The search covers 16 crystals of space group Fm-3m, with the goal of a formation energy of -2.904 eV/atom to within 0.100 eV/atom. Candidates are calculated one by one with PW91 as implemented in SIESTA. Earlier calculations give the volume per atom of each candidate, as listed in the following table.

| candidate | volume per atom (Å³) |
|---|---|
| Cs2AuPtH6 | 16.52 |
| TiCd2SiO6 | 10.51 |
| Ba2ZrSnO6 | 14.94 |
| La2MnGa6 | 20.67 |
| Ba2HfPbO6 | 15.73 |
| Sr3In | 39.42 |
| BaSrZr2O6 | 14.80 |
| SrTi2PbO6 | 12.32 |
| Ca2TiSiO6 | 10.51 |
| Ba2TiSiO6 | 12.09 |
| RbW3 | 18.67 |
| BaSrHf2O6 | 14.52 |
| Ba2ScTaO6 | 14.21 |
| V3W | 14.20 |
| Cs2AuPtO6 | 15.58 |
| Ba2ZrTiO6 | 13.98 |

Earlier results for crystals of space group Fm-3m indicate that the volume per atom and the formation energy mostly rise together. Candidates with a larger volume per atom are therefore expected to have a higher formation energy. The calculation for Ba2HfPbO6, the first candidate, gives -2.613 eV/atom. This is too high, so the next candidate should have a smaller volume per atom: BaSrHf2O6, with 14.52 Å³. It gives -3.589 eV/atom. Since the result is below the target, a crystal with a larger volume per atom is chosen next. This is Cs2AuPtO6, whose volume per atom is 15.58 Å³, and its result is -0.491 eV/atom. Because the last result is too high, the search moves to a crystal with a smaller volume per atom, namely BaSrZr2O6 (14.80 Å³). The result is -3.523 eV/atom. The value falls short of the target. The next choice is Ba2ZrSnO6, which has a larger volume per atom of 14.94 Å³, and the calculation gives -2.961 eV/atom. Since this result is within the tolerance of the target value, the search among the candidates is complete.